Calculations with LDA in VASP are used to identify which of 15 crystals that contain titanium reaches a degree of spin polarisation near the Fermi level of 82.44 %, within 3.00 %. The candidates are treated one at a time. The atomic positions and cell shapes come from a prior relaxation at the PBEsol level.

Each candidate's mean atomic mass is known from the outset and appears in the table below.

```
candidate          mean atomic mass (u)
TiFe2BiO6 (R3)                    46.45
Ti3AlCo4 (Im-3m)                  50.79
TiMnSi2 (Pmn2_1)                  39.74
TiNbO4 (P4/mmm)                   34.13
TiAu (WC type)                   122.42
TiVO4 (Cmmm)                      27.13
TiCrN2 (R-3m)                     31.97
TiNbO4 (R-3m)                     34.13
ZrTiCrN3 (P3m1)                   38.85
TiNbCrN3 (P3m1)                   39.13
TiAu (Pmma)                      122.42
TiVO4 (I-4m2)                     27.13
TiNbO4 (I-4m2)                    34.13
TiAu (CsCl type)                 122.42
Hf2Ti2CrN5 (Imm2)                 57.47
```

Earlier results for crystals that contain titanium show that those with a higher mean atomic mass mostly have a lower degree of spin polarisation near the Fermi level, and this guides the choice among the candidates.

Beginning with TiCrN2, the degree of spin polarisation near the Fermi level is found to be 4.94 %. Since the value is too low, the next candidate should have a lower mean atomic mass. TiVO4 (Cmmm), with 27.13 u, gives 82.82 %. The result identifies this crystal as the one sought, which concludes the search.